### A target effective hole mass sought across crystals that contain tin

Out of 9 crystals that contain tin, the search looks for one with an effective hole mass of 1.980 mₑ ± 0.090 mₑ. Each candidate is calculated in turn with PBEsol in VASP.

The table below lists, for each candidate, the band gap obtained in earlier calculations.

| candidate | structure | band gap (eV) |
|---|---|---|
| Cs3Sn2PbBr9 | P-3m1 | 0.6 |
| Cs2SnPbBr6 | P4/m | 1.0 |
| HfZnGeSnO6 | R3 | 1.9 |
| Na2MoSnO6 | R-3 | 2.3 |
| Cs2GeSnCl6 | P4/m | 0.5 |
| HfSn3Se2S6 | Cm | 0.3 |
| HfSiSn2O8 | Pmmm | 1.6 |
| BaZrSn2O7 | Imma | 2.3 |
| Cs4SnPb3Cl12 | Im-3m | 1.4 |

The choice of candidate is guided by earlier results for crystals that contain tin: where the band gap is larger, the effective hole mass is mostly larger as well. The search starts with Cs4SnPb3Cl12, which gives 0.149 mₑ. Since the result is below target, Na2MoSnO6 is chosen for its larger band gap of 2.3 eV. It gives 3.078 mₑ. A straight line through the last two results puts the target at a band gap of about 2.0 eV. Of the remaining candidates, HfZnGeSnO6 comes nearest (1.9 eV) and gives 2.426 mₑ. The straight line through the two most recent results reaches the target at a band gap of about 1.6 eV. HfSiSn2O8, whose band gap of 1.6 eV is nearest, yields 2.011 mₑ. The result is close enough to 1.980 mₑ, so this is the crystal that was looked for. The search took four runs.